We sought to identify which of 11 crystals of space group P3m1 has an elastic constant C44 of 160.18 GPa, to within 5.00 GPa, by calculating the elastic constant C44 of one candidate at a time with PET-OMAD-S in UPET. Earlier calculations provide the formation energy of each candidate. These are collected in the following table.

```
candidate   formation energy (eV/atom)
In6AsPN4                          0.08
Al2InP2N                         −0.43
HfWCN                            −0.73
Al3Ga2BN6                        −0.99
Mg2CdHgTe4                       −0.54
ZrWC                             −0.41
Ga2BSbAs2                        −0.05
AlIn5N6                          −0.20
Zr3Hf2VN6                        −1.75
TaV2WCN3                         −0.83
GaIn2Te2Se                       −0.31
```

Among crystals of space group P3m1, earlier results show that a higher formation energy generally goes with a lower elastic constant C44. This trend guided the choice of candidates.

The search started with TaV2WCN3, yielding 223.15 GPa.

The result lies above the target. The next candidate, ZrWC, has a higher formation energy (−0.41 eV/atom) and gave 59.27 GPa.

Fitting a straight line to the last two results suggests a formation energy of roughly −0.67 eV/atom. HfWCN, at −0.73 eV/atom, is the closest of the candidates left and gave 138.19 GPa.

The search was therefore concluded without a match. The results, taken together with the guiding rule, place the formation energy of the sought crystal between −0.83 eV/atom and −0.73 eV/atom, whereas no remaining candidate lies in that interval. Of the crystals examined, HfWCN came nearest, with 138.19 GPa.